Which biaxial strain in the (001) plane brings the density of W3SeS5 (Cm) to 8.097 g/cm³, give or take 0.020 g/cm³? The calculations below, done with GFN1-xTB in tblite 0.8.0, settle it. Runs were only possible at 0, +1, +2 and +3 %, so the answer is limited to those points.

I began at +2 % and got 8.216 g/cm³.

The value so far is too high. Since stretching a crystal usually lowers its density, the next setting to try is +3 %, which gave 8.089 g/cm³.

Close enough: the result is within tolerance, and two runs were needed in total.